I had 11 crystals of three elements and wanted one with a shear modulus of 7 GPa, give or take 1 GPa. Using PET-OMat-S+D3(BJ) in UPET 0.3.1, I calculated the shear modulus for one candidate after another. Earlier calculations already give the mean nearest-neighbour distance of each candidate, and I have collected them in the table below.

```
candidate	structure	mean nearest-neighbour distance (Å)
ScAl5N6	C2/m	2.00
Ga3In2Sb5	I-4m2	2.71
Ca3BiCl3	Pm-3m	2.99
K4SnI6	Pbam	3.33
Ba3Se2S	P-6m2	3.25
GaIn3Se4	Pm	2.59
Ga3In5S8	Cm	2.42
Mg5TeSe4	I-4m2	2.59
Al5As4P	Cm	2.42
Sn3SeS5	P3m1	2.60
SrCaH4	P4/mmm	2.39
```

For crystals of three elements, earlier results show a clear tendency: a larger mean nearest-neighbour distance mostly comes with a lower shear modulus. I let this guide the choice.

1. I began with Al5As4P and got 40 GPa.
2. The value is too high, so the next candidate has a larger mean nearest-neighbour distance: Sn3SeS5, at 2.60 Å, giving 19 GPa.
3. A straight line through the last two results puts the target at a mean nearest-neighbour distance of about 2.70 Å. Of the remaining candidates, Ga3In2Sb5 comes nearest (2.71 Å), and it gives 23 GPa.
4. That step with Ga3In2Sb5 took me further from the target, which shows that the mean nearest-neighbour distance is not everything. The search goes on. Since the value is too high, I chose Ba3Se2S, with a mean nearest-neighbour distance of 3.25 Å, which is larger. The result is 21 GPa.
5. That is too high, so next comes a crystal with a larger mean nearest-neighbour distance: K4SnI6, with 3.33 Å. It gives 7 GPa.

With this, the search is over: this crystal is the one I was after.